Calculations with PBE in the unnamed plane-wave code are used to search 11 crystals that contain germanium. The target is a band gap of 3.94 eV, with a tolerance of 0.10 eV. One candidate is calculated at a time.

For each candidate, the mean nearest-neighbour distance has already been calculated. We collect these values here.

| candidate | structure | mean nearest-neighbour distance (Å) |
|---|---|---|
| CdNi3Ge4Se8 | Pm | 2.410 |
| Si4Ge3Sn | P-43m | 2.464 |
| AlGaGeO5 | Pc | 1.810 |
| SiGeO4 | I4_1/amd | 1.683 |
| SiGeO4 | P2_1 | 1.673 |
| GeSnO4 | I4_1/a | 1.852 |
| NbMnGe4 | C2/m | 2.670 |
| InGeBiSe4 | I-4m2 | 2.833 |
| ZrHfTi2Si3Ge | Pm | 2.574 |
| K2GeAs2 | Ibam | 2.868 |
| SiGe | P2_1 | 2.397 |

Earlier results suggest a rule that holds for crystals that contain germanium. Where the mean nearest-neighbour distance is larger, the band gap is mostly smaller. We follow this rule in choosing candidates. The search starts with NbMnGe4, which gives 0.00 eV. This is too low. The next candidate should have a smaller mean nearest-neighbour distance. We take SiGeO4 (P2_1), with a mean nearest-neighbour distance of 1.673 Å. It gives 4.00 eV. The result matches the target of 3.94 eV. This crystal is the one sought.